Finding the biaxial strain in the (0001) plane that gives ScInN2 (R-3m) the wanted mean nearest-neighbour distance

For ScInN2 (R-3m), the mean nearest-neighbour distance should come to 2.293 Å, within 0.001 Å, and the task is to find the biaxial strain in the (0001) plane that does this. Calculations are made with PBE in Quantum ESPRESSO. The setup allows runs at -0.5, 0, +0.5 and +1 %, with no settings in between or beyond these.

I start at +1 %, which gives 2.301 Å. So far the result is too high. It is known that stretching a crystal usually moves its atoms apart. That points to 0 % as the next setting, and it gives 2.289 Å.

From the last two runs, a linear estimate gives +0.33 %. The closest setting available is +0.5 %, and it gives 2.295 Å. Between 0 % and +0.5 % the result passes the target of 2.293 Å, but neither of these two neighbouring settings lands within the tolerance. The nearest result is 2.295 Å, from +0.5 %. A straight-line estimate puts the target at about +0.33 %.